Search for a target mean nearest-neighbour distance among crystals of space group Cmmm

The search covers 14 crystals of space group Cmmm, with the goal of a mean nearest-neighbour distance of 2.7950 Å to within 0.0300 Å. Candidates are calculated one by one with SevenNet-0 as implemented in SevenNet. The following table gives the known mean atomic mass of every candidate.

```json
[
  {"candidate": "W2MoO9", "mean atomic mass (u)": 51},
  {"candidate": "TaW", "mean atomic mass (u)": 182},
  {"candidate": "VW", "mean atomic mass (u)": 117},
  {"candidate": "TaSO", "mean atomic mass (u)": 76},
  {"candidate": "NbAlO4", "mean atomic mass (u)": 31},
  {"candidate": "YbPd3Pt2", "mean atomic mass (u)": 147},
  {"candidate": "Ge3SnO8", "mean atomic mass (u)": 39},
  {"candidate": "SiSn2CO8", "mean atomic mass (u)": 34},
  {"candidate": "La2Al3BiO9", "mean atomic mass (u)": 47},
  {"candidate": "Co3IrSi8", "mean atomic mass (u)": 49},
  {"candidate": "TiRuO4", "mean atomic mass (u)": 35},
  {"candidate": "CaZn2Cu3", "mean atomic mass (u)": 60},
  {"candidate": "Al4NiAgIr2", "mean atomic mass (u)": 82},
  {"candidate": "NbW", "mean atomic mass (u)": 138}
]
```

Earlier results for crystals of space group Cmmm show that those with a higher mean atomic mass mostly have a larger mean nearest-neighbour distance. This guides the choice of candidates.

For the first candidate, YbPd3Pt2, the calculated mean nearest-neighbour distance is 2.7395 Å. Since the result is below the target, a crystal with a higher mean atomic mass is chosen next. This is TaW, whose mean atomic mass is 182 u, and its result is 2.7983 Å. This is close enough to the target of 2.7950 Å, and the search among the crystals ends here.